**Identification of a crystal with a specified band gap among crystals that contain oxygen**

The objective was a band gap of 0.626 eV, within 0.100 eV, from one of 11 crystals that contain oxygen. Candidates were calculated one after another in ABINIT with LDA. The structures were not relaxed in these runs. They had been relaxed earlier with PBEsol. The candidates and their known mean atomic mass were as follows.

| candidate | structure | mean atomic mass (u) |
|---|---|---|
| Ba2TiPbO6 | P4/mmm | 62.6 |
| GaInO3 | R32 | 46.5 |
| In2Si2O7 | C2/m | 36.2 |
| VAlO4 | P-42_1m | 23.7 |
| HfGeO4 | Pmmn | 52.5 |
| HfTiO4 | Pc | 48.4 |
| PbTiO3 | cubic perovskite | 60.6 |
| NbInO4 | P2/c | 45.3 |
| HfSnO2 | P321 | 82.3 |
| SrZrO3 | cubic perovskite | 45.4 |
| TaNbO5 | Pmm2 | 50.6 |

The candidates were ordered using a trend found in earlier results for crystals that contain oxygen: those with a higher mean atomic mass mostly had a smaller band gap.

Run one was done for NbInO4 and gave 3.176 eV. Too high. The next candidate, HfSnO2, had a higher mean atomic mass (82.3 u) and gave 0.000 eV. Since the value fell short of the target, PbTiO3 was chosen for its lower mean atomic mass of 60.6 u. The result was 1.588 eV. With the result too high, the search moved to a higher mean atomic mass: Ba2TiPbO6 (62.6 u), which gave 0.684 eV. The requirement was met, and no further crystals were examined.